It is to be determined which of 12 point defects in crystals that contain arsenic reaches a change in volume per atom of −1.806 %, with a tolerance of 0.100 %. The calculations are run one candidate at a time in SevenNet, with SevenNet-l3i5. For reference, distance to the site's neighbours is listed below for all candidates, taken from calculations made earlier.

```
candidate   crystal structure                      defect  mean distance to neighbours (Å)
Al2AsN                     Cm  Ga-doped, cell of 32 atoms                            2.000
Al2SbAs                 P-4m2   S-doped, cell of 32 atoms                            2.490
Al8SbAs7                   C2                    7.14% Sn                            2.674
BaPd2As2               P4/mmm                     16.7% K                            3.658
PbAs2O6                 P-31m  Ge-doped, cell of 27 atoms                            1.920
MoAs                 P6_3/mmc   W-doped, cell of 32 atoms                            2.560
AlInAs2                 P-4m2  Mg-doped, cell of 32 atoms                            2.608
CaFe2As2               I4/mmm   P-doped, cell of 25 atoms                            2.202
Al5As3P2                  R3m  Zn-doped, cell of 40 atoms                            2.439
Ga4SbAsP2                Amm2  Si-doped, cell of 32 atoms                            2.437
Al2In2AsP3                R3m  Zn-doped, cell of 32 atoms                            2.460
NaZnAs                 P4/nmm  Ga-doped, cell of 24 atoms                            2.601
```

Earlier results for point defects in crystals that contain arsenic show that those with a larger distance to the site's neighbours mostly have a larger change in volume per atom. This was used to guide the choice of candidates.

1. First, Si-doped Ga4SbAsP2 is tried, giving −0.134 %.
2. The result is above the target. Ge-doped PbAs2O6, whose distance to the site's neighbours is smaller (1.920 Å), is calculated next, and −1.860 % is obtained.

With this, the sought crystal is found, and no further candidates were calculated.